## A search among nitrogen interstitials in crystals that contain copper for a given defect formation energy

Using PET-OMat-S in UPET 0.3.1, we calculate the defect formation energy of 10 nitrogen interstitials in crystals that contain copper one by one until one reaches -2.490 eV within 0.100 eV.

The following table collects the maximum shift of a host atom of the candidates, taken from earlier calculations.

| candidate | crystal structure | defect | max. shift of a host atom (Å) |
|---|---|---|---|
| Cu2As | P4/nmm | N interstitial, cell of 25 atoms | 0.4 |
| Ti2AlCu | P4/mmm | N interstitial, cell of 33 atoms | 0.1 |
| Cu3Sn | P6_3/mmc | N interstitial, cell of 25 atoms | 0.3 |
| ZrHfCu2Si4 | P4mm | N interstitial, cell of 33 atoms | 0.2 |
| CuAu7 | Fm-3m | N interstitial, cell of 33 atoms | 0.3 |
| MgCu4Sn | F-43m | N interstitial, cell of 25 atoms | 0.4 |
| Cu | hcp | N interstitial, cell of 37 atoms | 0.1 |
| Al2Cu | I4/mcm | N interstitial, cell of 25 atoms | 0.2 |
| TiAl4Cu | I-4m2 | N interstitial, cell of 25 atoms | 0.2 |
| Al5CuWMo | Cmmm | N interstitial, +1.5% biaxial strain in the (110) plane, cell of 33 atoms | 0.2 |

The search draws on earlier results for nitrogen interstitials in crystals that contain copper, in which the defect formation energy is mostly higher where the maximum shift of a host atom is larger.

1. The search starts with the N interstitial in CuAu7 and yields 2.945 eV.
2. Too high. The next candidate, the N interstitial in Ti2AlCu, has a smaller maximum shift of a host atom (0.1 Å) and yields -2.428 eV.

With this result the search finds its crystal and stops after two runs.